The ionisation energy of GaP (zinc blende) as a function of thickness of a film with (110) faces: locating a target value

The question is at which thickness of a film with (110) faces the ionisation energy of GaP (zinc blende) reaches 5.309 eV, within 0.006 eV. We answer it with PBEsol calculations in VASP. No settings other than 3.8, 7.7, 11.5 and 15.4 Å can be used for a run.

Run 1 is made at 3.8 Å. Result: 5.572 eV.

Because the opening run was made at an extreme setting and already gave a value that is too high, the search can only move in one direction. We continue with 11.5 Å, which yields 5.306 eV. With 5.306 eV at 11.5 Å, the target of 5.309 eV is reached. In total, two runs were needed.